In this section, 10 crystals of space group C2/c were searched for one with a mean nearest-neighbour distance of 2.370 Å to within 0.020 Å. The runs were made one after another with optB88-vdW in CP2K. The values of the mean atomic mass, known in advance for each candidate, are collected below.

```
candidate  mean atomic mass (u)
MgAg2                      80.0
Ta2O5                      63.1
HfCl4                      64.1
V2O5                       26.0
Nb2O5                      38.0
PdP2                       56.1
SnCl4                      52.1
TiCl4                      37.9
ZrCl4                      46.6
SnO2                       50.2
```

In choosing among the candidates, use was made of earlier results for crystals of space group C2/c: those with a higher mean atomic mass had mostly shown a larger mean nearest-neighbour distance.

The first candidate was Nb2O5, whose mean nearest-neighbour distance came out at 1.876 Å. The result fell short of the target, and a candidate with a higher mean atomic mass was chosen, Ta2O5 at 63.1 u. This gave 1.895 Å. Since the result was too low, the search moved to MgAg2, a crystal with a higher mean atomic mass of 80.0 u. Its value was 2.887 Å. As the value was above the target, HfCl4 was calculated next, having a lower mean atomic mass, 64.1 u. It gave 2.379 Å. This crystal was therefore the one sought, and the search ended after four runs.